# Biaxial strain in the (001) plane required for a given mean nearest-neighbour distance of WMoO6 (P4mm)

The target is a mean nearest-neighbour distance of 1.8273 Å for WMoO6 (P4mm), to within 0.0010 Å. The setting varied is biaxial strain in the (001) plane, and each run uses PBEsol in CP2K. Calculations are available only at the following settings: 0, +0.75, +1.5 and +2.25 %.

The search begins at 0 %, with a result of 1.8131 Å.
At this point the value is too low. From physics, stretching a crystal usually moves its atoms apart, so +1.5 % comes next, with a result of 1.8269 Å.
Here the result is close enough to 1.8273 Å to fall within the tolerance, which ends the search.